We search 9 crystals that contain yttrium for a band gap of 2.18 eV, within 0.07 eV, calculating one candidate after another with PBEsol as implemented in VASP 6.6.1. From earlier calculations, we have the following values of mean nearest-neighbour distance for the candidates.

```
candidate,mean nearest-neighbour distance (Å)
YZrN2 (R-3m),2.314
Y2ScAlN4 (R-3m),2.257
YFe2Si2 (I4/mmm),2.404
KYMgH6 (P3m1),2.023
Y3AlN4 (P3m1),2.114
YAlN2 (I4_1/amd),2.041
YAl4 (Imma),2.769
YScP2 (P4/mmm),2.719
Y2TaNbO8 (C222),2.009
```

Earlier work on crystals that contain yttrium suggests a helpful rule for them: where the mean nearest-neighbour distance is larger, the band gap is mostly smaller. This guides the choice.

Our first calculation, for YAlN2, yields 1.04 eV. With the result below the target, we try Y2TaNbO8, whose mean nearest-neighbour distance of 2.009 Å is smaller. Its result is 2.17 eV. So this crystal is the one sought, found in two runs.